A search of crystals of space group P-6m2 for a target mean nearest-neighbour distance

The task is to find, among 14 crystals of space group P-6m2, a crystal whose mean nearest-neighbour distance is 2.07 Å, allowing a deviation of 0.03 Å. We calculate the candidates one after another with LDA in VASP.

Before we begin, we collect the known values of mean atomic mass for all candidates in a table.

| candidate | mean atomic mass (u) |
|---|---|
| CaPbH4 | 42 |
| Sc2GaInS6 | 47 |
| BP | 21 |
| GaInSeS | 74 |
| TiCo6Si2Ge4 | 58 |
| MoN2 | 41 |
| Ti6AlSiC4 | 33 |
| Al6CoCu | 36 |
| ZrNi6Si4 | 51 |
| Al6NiRu | 40 |
| BeSiN2 | 16 |
| NiCu2Sn | 76 |
| Ti4ZnPbN2 | 62 |
| ZrHfS4 | 66 |

It helps to know a trend seen in earlier results for crystals of space group P-6m2: a higher mean atomic mass usually comes with a larger mean nearest-neighbour distance. We rely on this trend when picking candidates. A first calculation is made for GaInSeS. The result is 2.48 Å. Since the value is too high, the next candidate should have a lower mean atomic mass. We take Sc2GaInS6 (47 u) and find 2.46 Å. The result lies above the target. We therefore turn to BP, which has a lower mean atomic mass of 21 u, and obtain 1.84 Å. Assuming a straight line through the two most recent points, the target should correspond to a mean atomic mass of about 31 u. We therefore calculate Ti6AlSiC4, whose mean atomic mass of 33 u is closest, and obtain 2.19 Å. At this point the search has no crystal to propose. With 2.07 Å as the goal, the results so far and the rule we followed indicate a mean atomic mass between 21 u and 33 u for the wanted crystal. None of the remaining candidates has a value in that range. For reference, the closest result was that of Ti6AlSiC4, at 2.19 Å.